The aim was to identify the biaxial strain in the (001) plane at which LiAgCl2 (Pmn2_1) has a strain normal to the plane of -1.2 %, within 0.1 %. To this end, PBE calculations were carried out with the unnamed plane-wave code. The search is limited to the values -1, -0.5, +0.5 and +1 %, at which calculations can be performed.

At -1 %, a value of 1.2 % was obtained.

The value obtained so far was too high. Since a crystal that is stretched in a plane usually gets thinner across it, the search moved to +0.5 %, which gave -0.6 %.

From a straight line through the two most recent points, the target is expected at about +1.00 %. The run at +1 %, the nearest available setting, yielded -1.2 %.

This is within the tolerance, and the search was therefore ended.